Among 10 crystals of space group P3m1, one is sought whose density of states near the Fermi level is 0.336 states/eV per atom, within 0.008 states/eV per atom. Each candidate is calculated in turn, using rev-vdW-DF2 in Quantum ESPRESSO 7.5. The following table gives the mean atomic mass of every candidate. This property is known in advance.

| candidate | mean atomic mass (u) |
|---|---|
| AlB3P2N2 | 18.67 |
| Al2CuGeS5 | 38.94 |
| ZrSi4Ge2C3 | 38.49 |
| SiBiI | 121.32 |
| AlGaB2N4 | 21.79 |
| AlB3As2N2 | 29.66 |
| Pt3Te2Se2S2 | 118.06 |
| ZrHfNbSe6 | 92.94 |
| CdGe2SnO5 | 50.71 |
| AlB3Sb2N2 | 41.37 |

Earlier results for crystals of space group P3m1 show that those with a higher mean atomic mass mostly have a higher density of states near the Fermi level. This guides the choice. The search begins with AlGaB2N4, which gives 0.168 states/eV per atom. This is too low. So the next candidate should have a higher mean atomic mass. It is CdGe2SnO5, with a mean atomic mass of 50.71 u. It gives 0.093 states/eV per atom. This is further from the target than before, although the rule of thumb said otherwise. The case of CdGe2SnO5 shows that the mean atomic mass is not all that counts. The search goes on. Since the value is below the target, SiBiI follows, with its higher mean atomic mass of 121.32 u. It gives 0.579 states/eV per atom. A straight line through the last two results puts the target at a mean atomic mass of about 86.02 u. Of the candidates left, ZrHfNbSe6 comes nearest, at 92.94 u. It gives 0.337 states/eV per atom. So this crystal meets the target of 0.336 states/eV per atom. The search stops.